This section determines the biaxial strain in the (10-10) plane at which Ca2TeSe (R-3m) attains a mean nearest-neighbour distance of 3.030 Å, with a tolerance of 0.004 Å. All runs use PBE in VASP 6.6.1. The settings open to calculation are -3, -2, -1 and 0 %.

We begin at 0 %. The result is 3.059 Å. At this stage the value is too high. Because stretching a crystal usually moves its atoms apart, the search moves to −1 %. The result is 3.039 Å. The target is still ahead. The next setting, −2 %, gives 3.019 Å. The search therefore finds no suitable setting. The target of 3.030 Å lies between the results of the adjacent settings −2 % and −1 %. Both lie outside the tolerance. The closer one is −1 %, which yields 3.039 Å. Interpolating linearly between the two gives about −1.5 %.